**Finding the right biaxial strain in the (0001) plane for a chosen maximum zone-centre phonon frequency without LO shift in MgPb2SeS2 (P-3m1)**

We look for the biaxial strain in the (0001) plane that gives MgPb2SeS2 (P-3m1) a maximum zone-centre phonon frequency without LO shift of 230.9 cm⁻¹, within 0.9 cm⁻¹. Each run is a SevenNet-l3i5 calculation in SevenNet. Runs were possible at a fixed set of settings only. These were 0, +1, +2 and +3 %.

At 0 %, the calculation gives 237.3 cm⁻¹. A value that is too high at an end of the range leaves just one direction to go. So the search moves to +1 %. This run gives 232.7 cm⁻¹. That step went the right way but not far enough. So we go on to +3 %. It gives 224.0 cm⁻¹. One result is above the target and the other below, at +1 % and +3 %. A run at +2 %, in between, gives 228.3 cm⁻¹. Between +1 % and +2 % there are no other settings to try. Their results fall on either side of 230.9 cm⁻¹, but neither is close enough. The nearer one is +1 %, which gives 232.7 cm⁻¹. A straight line between the two results crosses the target at about +1.4 %.